### Screening crystals with the zinc-blende structure for a target shear modulus

Among 13 crystals with the zinc-blende structure, a crystal is sought whose shear modulus lies within 6.0 GPa of 61.2 GPa. The shear modulus is obtained candidate by candidate from PET-OMat-S calculations in UPET 0.3.1.

Earlier calculations give the following values of the mean nearest-neighbour distance for the candidates.

```
candidate  mean nearest-neighbour distance (Å)
TaC                                     2.0937
SiGe                                    2.4250
TiN                                     1.9924
FeN                                     1.8296
ZnSe                                    2.4854
InP                                     2.5805
GeC                                     1.9932
SiC                                     1.8949
HfC                                     2.1803
GaN                                     1.9693
YSb                                     3.0124
PtSi                                    2.3482
SnC                                     2.2006
```

Within crystals with the zinc-blende structure, earlier results suggest that the shear modulus is mostly lower where the mean nearest-neighbour distance is larger. The candidates are chosen with this in mind.

1. The first candidate is PtSi, whose shear modulus comes out as 2.9 GPa.
2. As the value is too low, the search moved to a smaller mean nearest-neighbour distance, taking TiN (1.9924 Å). The outcome was 73.0 GPa.
3. A straight line through the last two results places the target at a mean nearest-neighbour distance of about 2.0523 Å. Of the remaining candidates, TaC comes nearest, at 2.0937 Å, and it gave 57.9 GPa.

This crystal meets the requirement, and the search is accordingly closed.